The task is to find the biaxial strain in the (010) plane at which AuPdSn8 (C222) has an in-plane stress of -1.38 GPa, within 0.10 GPa. I use PET-MAD-S 1.6 in UPET 0.3.1 for the calculations. For this exercise, runs are possible at -1.6, -0.8, +0.8 and +1.6 % only.

At +0.8 %, the first result is 0.55 GPa.

With the value too high, I look at what we know: more stretching needs more tensile stress. This points me to -1.6 %, and that run gives -1.40 GPa.

Close enough: the search finishes here, after two runs in total.

By interpolation between runs, the setting for exactly -1.38 GPa is about -1.575 %.